Calculations with r2SCAN in the unnamed plane-wave code were performed for one candidate at a time, in order to identify among 9 crystals that contain silicon one whose density is 10.6 g/cm³, within 0.2 g/cm³. The candidates are listed below together with their known mean atomic mass.

```
candidate	structure	mean atomic mass (u)
CoPd3Si2Ge2	Pm	72.5
Pd4Ir4Si5Ge3	Pm	97.1
Co3Mo3Si2Ge2	Pm	66.6
BaAuSi2Ge	I4mm	92.6
Si12Sn3C	I-4m2	44.1
YNbSiGeO8	I-4m2	34.2
Ti12In2SiSn	P-6m2	59.4
Si7Ge5	P3m1	46.6
HfSi2O6	C2	36.7
```

Earlier results for crystals that contain silicon show that those with a higher mean atomic mass mostly have a higher density. This relation was used to guide the choice of candidates. The calculation for CoPd3Si2Ge2, taken first, gave 8.3 g/cm³. As the value fell short of the target, BaAuSi2Ge, whose mean atomic mass is higher at 92.6 u, was calculated next and gave 7.2 g/cm³. For BaAuSi2Ge, the value departed from the target, showing that the mean atomic mass is not all that matters. The search went on. A crystal with a higher mean atomic mass was needed after this low value, and Pd4Ir4Si5Ge3, at 97.1 u, was calculated, giving 10.7 g/cm³. The result matches the target of 10.6 g/cm³, and the search among the crystals was ended.